Our aim is to tune the pressure until the density of VN (P4/nmm) equals 6.29 g/cm³ within 0.01 g/cm³, with every step computed using SevenNet-l3i5 in SevenNet. In answering it, we can draw only on calculations at 0, 2, 4 and 8 GPa, the settings at which runs are possible.

Starting at 0 GPa, we obtain 6.21 g/cm³.
The result up to this point is too low. It is known that pressure raises the density, so the setting has to be shifted accordingly, and with 4 GPa the calculation gives 6.29 g/cm³.
With this result inside the tolerance, the search stops, having taken two runs in total.